Finding the biaxial strain in the (111) plane at which CsPbBr3 (cubic perovskite) reaches a target volume per atom

The aim of this numerical experiment is to find the biaxial strain in the (111) plane at which the volume per atom of CsPbBr3 (cubic perovskite) reaches 41.0 Å³, within 0.1 Å³, using PBEsol calculations in GPAW 26.7.0. Within the present set of calculations, the setting can take only the values -1.5, 0, +1.5 and +3 %, and values in between are not accessible.

We begin at -1.5 %, where the calculation yields 39.9 Å³. As the current result is too low and stretching a crystal usually gives it more volume, the search continues on the side this indicates, with 0 %. That run gives 40.3 Å³.

A straight line through the last two runs reaches the target at about +2.6 %. The nearest available setting is +3 %, and there the calculation gives 41.1 Å³. Since this falls inside the tolerance, the search ends, after three runs in total.